Among 11 crystals that contain thallium, a minimum direct gap of 0.96 eV (tolerance 0.08 eV) is sought. Each candidate is calculated in turn with r2SCAN using VASP. The table lists the formation energy of every candidate, taken from earlier calculations.

```
candidate          formation energy (eV/atom)
Tl3AsS3 (R3m)                         −0.4040
AlTlAsP (Pmm2)                        −0.2596
AlGa3TlP5 (R3m)                       −0.3919
Tl2SeBr6 (Fm-3m)                      −0.6837
Tl6SiGeF14 (Cmmm)                     −2.5156
Tl3AsSe3 (R3m)                        −0.3846
Tl2HgTe4 (I-4)                        −0.1633
ScTlAg2S4 (I-4)                       −0.7502
Tl3AsO3 (R3m)                         −0.9547
TlI (Cmcm)                            −0.8723
Ba2TlPCl2 (P-6m2)                     −1.6079
```

In earlier results for crystals that contain thallium, the minimum direct gap is mostly smaller when the formation energy is higher. This is used to choose the next candidate.

Run 1 is TlI. Its minimum direct gap is 2.53 eV. The result exceeds the target. Next is a crystal with a higher formation energy, Tl2HgTe4 (−0.1633 eV/atom), which gives 0.16 eV. A straight line through the last two results puts the target at a formation energy of about −0.4026 eV/atom. Of the remaining candidates, Tl3AsS3 comes nearest, with −0.4040 eV/atom. It gives 1.40 eV. The straight line through the last two results reaches the target at a formation energy of about −0.3186 eV/atom, and AlTlAsP (−0.2596 eV/atom) is closest among those left. It gives 0.47 eV. From the last two points, a linear estimate points to a formation energy of roughly −0.3357 eV/atom. Tl3AsSe3, with −0.3846 eV/atom, is the nearest candidate left. Its result is 1.00 eV. This is the crystal that was looked for, after five runs.